Determination of the biaxial strain in the (100) plane that yields a prescribed minimum direct gap in Si2GeN4 (P2_1/m)

At which biaxial strain in the (100) plane does the minimum direct gap of Si2GeN4 (P2_1/m) come to 4.216 eV, within 0.030 eV? This is determined below with LDA in CP2K. The calculations were carried out on structures that had already been relaxed with PBEsol. The settings considered here are restricted to -2.4, -1.2, 0, +1.2 and +2.4 %.

A first calculation at 0 % gives 3.958 eV.

As the value lies below the target and one run alone does not indicate the trend, +1.2 % is tried next, giving 3.778 eV.

A linear estimate from the last two runs places the target near -1.7 %. The closest setting available is -1.2 %, and it yields 4.111 eV.

A straight line through the last two runs reaches the target at about -2.0 %. The nearest available setting, -2.4 %, gives 4.229 eV.

This lies within the tolerance, and the search was concluded after four runs.